The aim is an entropy at 298 K of 29.75 J/(K·mol of atoms) for ZnS (zinc blende), within 0.70 J/(K·mol of atoms), and the share of Zn replaced by Hg needed for it is determined by calculation (PBEsol, VASP 6.6.1). Runs are possible at 0, 25, 50, 75 and 100 % and at no other settings.

A first run was made at 75 %, giving 40.00 J/(K·mol of atoms). The result is too high. Since one run does not show which way to go, a second run was made at 100 %, giving 43.73 J/(K·mol of atoms). The linear estimate based on the last two runs is about 6 %. Since 0 % is the nearest available setting, it was chosen, giving 29.28 J/(K·mol of atoms). This agrees with the target of 29.75 J/(K·mol of atoms) within the tolerance. The search is therefore completed, after three runs.